### The pressure that gives Zr4As4C (I4/mmm) a chosen density

This entry finds the pressure at which the density of Zr4As4C (I4/mmm) reaches 4.96 g/cm³, within 0.01 g/cm³. Calculations with PBEsol in VASP supply each value. Only the settings 0, 0.5, 1 and 2 GPa are available for this search.

At 0 GPa, the first calculation gives 4.84 g/cm³. The current value is too low. It is known that pressure raises the density. This points the search to 1 GPa, and the run there gives 4.90 g/cm³. A straight line through the two latest results meets the target near 2.00 GPa. The closest available setting is 2 GPa, which gives 4.96 g/cm³. This result is close enough to 4.96 g/cm³, and the search ends after three runs.